Goal: find among 9 crystals with the rock-salt structure a crystal whose lattice parameter a is 5.834 Å, within 0.080 Å. Each candidate was calculated separately with PBEsol+D3 in SIESTA.

We used the known mean atomic mass of the candidates, listed here.

```
candidate  mean atomic mass (u)
KCl                       37.27
NaF                       20.99
ZnO                       40.69
AgCl                      71.66
AlN                       20.49
SrO                       51.81
NaCl                      29.22
CaS                       36.07
NaI                       74.95
```

Among crystals with the rock-salt structure, a higher mean atomic mass had mostly gone with a larger lattice parameter a in earlier results, and we chose candidates accordingly. We started with KCl, which gave 6.250 Å. Since the result was too high, we chose NaCl, with a lower mean atomic mass (29.22 u). Its result was 5.585 Å. A straight line through the last two results put the target at a mean atomic mass of about 32.23 u. The nearest remaining candidate was CaS (36.07 u), which gave 5.603 Å. Between 36.07 u and 37.27 u was where the mean atomic mass of the wanted crystal should have been, according to the search rule and the results collected. When the search ended, no candidate left untried had a mean atomic mass in that range. The result nearest to it came from CaS, at 5.603 Å.